**Searching among crystals that contain silver for a given elastic constant C12**

Which of the 11 crystals that contain silver has an elastic constant C12 of 66 GPa, within 5 GPa? We calculate the elastic constant C12 of one candidate after another with PET-OMAD-S in UPET 0.3.1.

Earlier calculations provide the formation energy for each of the candidates, which we collect in the table below.

```
candidate   structure  formation energy (eV/atom)
CuAg2PS4          I-4                     -0.2390
AlGaAg2Se4        I-4                     -0.4876
TiAlAg2          P4mm                     -0.1651
Sc2GaAg        P4/mmm                     -0.4867
InAg2Au          P3m1                      0.0110
AgMo3          P4/mmm                      0.3989
GaAg2BSe4         I-4                     -0.2381
MgAgPdSn        F-43m                     -0.4210
AgPtIr3           R3m                      0.1534
AgPtRu3           R3m                      0.2342
Ag9Pd5           P3m1                      0.0039
```

To decide which candidate to try, we rely on earlier results for crystals that contain silver, in which those with a higher formation energy mostly also have a higher elastic constant C12. Beginning with GaAg2BSe4, we find an elastic constant C12 of 60 GPa. Since the result is below the target, we turn to a crystal with a higher formation energy, namely TiAlAg2 (-0.1651 eV/atom). It gives 63 GPa. This is the crystal we were looking for, so the search ends here after two runs.